## How the strain along [0001] under uniaxial stress sets the density of Ga2InN3 (R3)

At what strain along [0001] under uniaxial stress does the density of Ga2InN3 (R3) reach 6.37 g/cm³, to within 0.01 g/cm³? Calculations with r2SCAN in VASP answer the question. The choice is limited, as the calculations can be carried out only at -0.8, 0, +0.8 and +1.6 %.

We begin at +0.8 %, which yields 6.40 g/cm³.

Because stretching a crystal usually lowers its density, a value that is too high points towards +1.6 %. Running that setting yields 6.37 g/cm³.

The result is within the tolerance, so the search finishes after two runs.